We sought to identify which of 14 crystals that contain cadmium has a band gap of 4.260 eV, to within 0.200 eV, by calculating the band gap of one candidate at a time with G0W0@PBE in VASP. All calculations were carried out on structures relaxed beforehand with r2SCAN. The following table gives the known mean atomic mass of each candidate.

```json
[
  {"candidate": "SrMgCdBiSb", "structure": "P3m1", "mean atomic mass (u)": 111.02},
  {"candidate": "CaCdH2Cl2O2", "structure": "P3m1", "mean atomic mass (u)": 32.18},
  {"candidate": "MgZnCd2O4", "structure": "Pm", "mean atomic mass (u)": 47.31},
  {"candidate": "MgCdGeSnO6", "structure": "R3", "mean atomic mass (u)": 42.40},
  {"candidate": "MgZn2CdO4", "structure": "Pm", "mean atomic mass (u)": 41.43},
  {"candidate": "ZnCdGe2O6", "structure": "R3", "mean atomic mass (u)": 41.90},
  {"candidate": "ZnCdSn2O6", "structure": "R3", "mean atomic mass (u)": 51.12},
  {"candidate": "Sr2Mg3CdBi2Sb2", "structure": "Cm", "mean atomic mass (u)": 102.20},
  {"candidate": "Mg3CdTeS3", "structure": "P3m1", "mean atomic mass (u)": 51.14},
  {"candidate": "CdGe2SnO7", "structure": "C2", "mean atomic mass (u)": 44.40},
  {"candidate": "KCdCO3F", "structure": "P-6m2", "mean atomic mass (u)": 32.93},
  {"candidate": "CsCdF3", "structure": "cubic perovskite", "mean atomic mass (u)": 60.46},
  {"candidate": "CdSe", "structure": "wurtzite", "mean atomic mass (u)": 95.69},
  {"candidate": "Cd2SiGeO6", "structure": "R3", "mean atomic mass (u)": 42.15}
]
```

The selection relied on a trend seen in earlier results for crystals that contain cadmium, in which a higher mean atomic mass usually accompanies a smaller band gap.

We began with CdGe2SnO7, for which the band gap was calculated to be 3.717 eV. With the result below the target, the search moved to CaCdH2Cl2O2, whose mean atomic mass is lower at 32.18 u, and obtained 5.261 eV. A linear estimate based on the two latest results puts the target near a mean atomic mass of 40.10 u. The nearest remaining candidate is MgZn2CdO4, with 41.43 u, which yielded 1.947 eV. Fitting a straight line to the last two results suggests a mean atomic mass of roughly 34.97 u. KCdCO3F, at 32.93 u, is the closest of the candidates left and gave 4.141 eV. This crystal thus satisfies the target of 4.260 eV and concludes the search.